The aim is to find the uniaxial strain along x at which the volume per atom of C (graphite) reaches 9.05 Å³, within 0.03 Å³. Calculations with PBEsol in the unnamed plane-wave code answer this. Runs could be carried out at -1.28, -1.01, -0.93, 0, +1.01, +2.64 and +5.31 % and at no other setting.

Starting at 0 %, the calculation returns 8.59 Å³. It is known that stretching a crystal usually gives it more volume. With the current value too low, this fixes the side on which the next setting lies. The run at +1.01 % gave 8.67 Å³. A linear estimate from the last two results points to about +5.808 %. The run at +5.31 %, the closest available setting, gives 9.04 Å³. The run at +5.31 % gives 9.04 Å³, which meets the target. In total, three runs were needed.